Search over 12 crystals of space group P4/mmm that contain oxygen for a density of states near the Fermi level of 0.92 states/eV per atom, within 0.02 states/eV per atom. Method: PBE. Program: GPAW 26.7.0. One candidate per run. From earlier calculations, the candidates have the following values of volume per atom.

| candidate | volume per atom (Å³) |
|---|---|
| BaSrNb2O6 | 13.7 |
| Ba2HfTaO6 | 14.5 |
| SrCuO2 | 13.7 |
| RbLaRu2O6 | 12.6 |
| FeNiO2 | 9.8 |
| Sr2ZrRuO6 | 13.5 |
| CaCoO2 | 11.8 |
| MoSeO6 | 13.3 |
| Ba2TiTaO6 | 13.6 |
| Ca2CuSbO4 | 14.0 |
| CaOsSeO2 | 16.7 |
| FePbCO2 | 12.1 |

For crystals of space group P4/mmm that contain oxygen, earlier results indicate that the density of states near the Fermi level is mostly lower where the volume per atom is larger. The search uses this to decide which candidate to try. First candidate: Sr2ZrRuO6, with 0.23 states/eV per atom. Too low, so the search moves to a smaller volume per atom. FeNiO2 has 9.8 Å³ and gives 0.93 states/eV per atom. This is the one that was looked for, with the target of 0.92 states/eV per atom met.